For SiGe2 (I-4m2), the biaxial strain in the (001) plane yielding a volume per atom of 22.41 Å³ to within 0.03 Å³ is sought. MACE-MPA-0 calculations with MACE are used for this purpose. Runs could be performed at -1, 0, +1 and +2 % only.

An initial run at -1 % yields 21.96 Å³. +1 % was tried next, because the value so far was too low and stretching a crystal usually gives it more volume. It gave 22.42 Å³. The target of 22.41 Å³ is thus met within the tolerance, and no further runs were required.